Share of Pd replaced by Ru required for a target Poisson's ratio in Pd (fcc)

The aim is to find the share of Pd replaced by Ru at which the Poisson's ratio of Pd (fcc) reaches 0.386, within 0.007. This is determined from PBEsol calculations in VASP 6.6.1. Only the following settings can be computed: 0, 25, 50, 75 and 100 %.

The initial run is at 100 %. It gives 0.251.

Starting from an extreme setting gave a value that is too low. That leaves settings on one side only, and the next run, with 50 %, gives 0.298.

Continuing in the same direction, the next run is at 25 % and yields 0.317.

Moving further in the same direction to 0 % gives 0.385.

The result lies close enough to the target of 0.386, so no further run is needed.